Question: at which strain along [11-20] under uniaxial stress does the Fermi velocity of SiTe2 (CdI2 type) reach 5.33 ×10⁵ m/s, within 0.01 ×10⁵ m/s? Calculations with r2SCAN+D3(BJ) in VASP 6.6.1 answer it. Runs can be made only at -2, -1, 0, +1 and +2 %. Settings in between cannot be run.

Start at 0 %. Result: 5.19 ×10⁵ m/s. A second run is needed to find the direction, since the value is too low. At -2 % it gives 5.34 ×10⁵ m/s. This lies within the tolerance. The search ends. Interpolation between the runs puts exactly 5.33 ×10⁵ m/s at about -1.87 %.